This search goes through 11 crystals that contain arsenic for a density of 5.289 g/cm³, within 0.050 g/cm³. r2SCAN calculations in the unnamed plane-wave code treat one candidate at a time.

The table lists the known mean atomic mass for each candidate.

```
candidate   structure  mean atomic mass (u)
GaB3As4          Pmm2                  50.2
Ga3BAs4          Pmm2                  65.0
In4SbAs3        P-4m2                 100.7
B4As3N          I-42m                  35.3
GaIn3As4        I-42m                  89.2
Ga4SbAs3        I-42m                  78.2
B6As             R-3m                  20.0
CdGeAs2         I-42d                  83.7
In3As      Cu3Au type                 104.8
LaBeAsO        P4/nmm                  59.7
As2Te        I4_1/amd                  92.5
```

In earlier results for crystals that contain arsenic, mean atomic mass and density mostly rise together. A candidate with a higher mean atomic mass is therefore expected to have a higher density.

For In4SbAs3, the first candidate, the density comes out as 5.549 g/cm³. Since the value is too high, As2Te is tried next for its lower mean atomic mass of 92.5 u. It gives 6.312 g/cm³. The result for As2Te moved away from the target, against the rule of thumb. So the mean atomic mass is not all that counts. The search continues. Since the value is too high, LaBeAsO is tried next for its lower mean atomic mass of 59.7 u. It gives 5.672 g/cm³. By a straight line through the two latest results, the target lies near a mean atomic mass of 40.1 u. B4As3N, at 35.3 u, is nearest and gives 5.147 g/cm³. A linear estimate from the last two results gives a mean atomic mass of about 41.9 u. The closest remaining candidate is GaB3As4, with 50.2 u. It gives 5.312 g/cm³. This is the crystal that was looked for, so the search ends.